Which of 11 crystals that contain indium has a transverse speed of sound of 1.95 km/s, within 0.05 km/s? The transverse speed of sound is calculated for one candidate at a time, with MACE-MPA-0 in MACE.

Each candidate's mean atomic mass is known in advance:

| candidate | mean atomic mass (u) |
|---|---|
| AlGaInSb3 (P3m1) | 96 |
| In2CuSn2 (C2/c) | 106 |
| In5CuO8 (F-43m) | 55 |
| InAuPdSn (P3m1) | 134 |
| In2CdTe2Se2 (Aem2) | 108 |
| In2Ni2SnSb (P-4m2) | 98 |
| Ga3InAsN3 (Amm2) | 55 |
| In4SbAsP2 (I-42m) | 90 |
| InAlSb2 (R3m) | 96 |
| In2BAsP2 (Imm2) | 63 |
| Sc3InB (Pm-3m) | 52 |

Known trend for crystals that contain indium: as mean atomic mass rises, transverse speed of sound mostly falls. The choice of candidates follows this.

In2CdTe2Se2 is calculated first. It gives 1.56 km/s.

Too low. So the next pick has a lower mean atomic mass. In4SbAsP2, with 90 u, gives 2.06 km/s.

The result is above the target. AlGaInSb3 has a higher mean atomic mass (96 u) and is tried next. It gives 2.10 km/s.

AlGaInSb3 went the wrong way. So the mean atomic mass alone does not decide the result. The search continues. Since the result was too high, we chose In2CuSn2, with a higher mean atomic mass of 106 u. It gave 1.21 km/s.

The two latest results on a straight line point to a mean atomic mass near 98 u. Of the remaining crystals, In2Ni2SnSb is closest, with 98 u. It gives 1.97 km/s.

This is the crystal the search was for. The search ends.